Which of the films that contain tin has the wanted ionisation energy

Among 9 films that contain tin, we looked for one with an ionisation energy of 9.37 eV, within 0.20 eV. The ionisation energy was calculated with HSE06@PBE in GPAW, candidate by candidate. The geometries came from an earlier relaxation with PBEsol. Each candidate had a band gap from previous calculations. These values are listed below.

```
candidate         crystal structure             film  band gap (eV)
SnSiO4(100)                 P-42_1m            4.5 Å            4.5
GeSnO4(010)                    Cmmm            9.8 Å            2.4
Ge3Sn2Te3S2(010)                 Cm            4.1 Å            1.4
CdSnO3(001)                    C2/m            7.0 Å            2.6
Cs2SnBr6(111)                 Fm-3m           18.7 Å            2.5
BaSnS2(010)                  P2_1/c            6.0 Å            2.7
HfSnO4(010)                    Cmmm           13.6 Å            3.7
SrSnS3(010)                    Pnma            7.7 Å            1.9
Si2Sn(010)                     Imm2  6.1 Å, H-capped            1.7
```

Among films that contain tin, a larger band gap had mostly gone with a higher ionisation energy in earlier results. We used this to choose.

1. The first candidate was HfSnO4(010). Its ionisation energy came out as 8.74 eV.
2. This was too low. We picked SnSiO4(100), with a larger band gap of 4.5 eV. The result was 9.33 eV.

This crystal met the target of 9.37 eV. The search ended.